Adjusting share of Y replaced by Sc to bring Y4ZrHfO10 (Amm2) to a target volume per atom

I search for the share of Y replaced by Sc that gives Y4ZrHfO10 (Amm2) a volume per atom of 13.82 Å³ (tolerance 0.10 Å³), calculating with SevenNet-0 in SevenNet. I can only run the calculations at 0, 25, 50, 75 and 100 %.

The first setting I try is 0 %. Result: 15.96 Å³.
The first run already sat at an end of the available settings and gave a value that is too high. Only one direction is left to try. I took 50 %, which gives 14.90 Å³.
Closer, but not there yet. I go on to 100 %, which gives 13.84 Å³.
The result matches the target of 13.82 Å³ closely enough, so I end the search.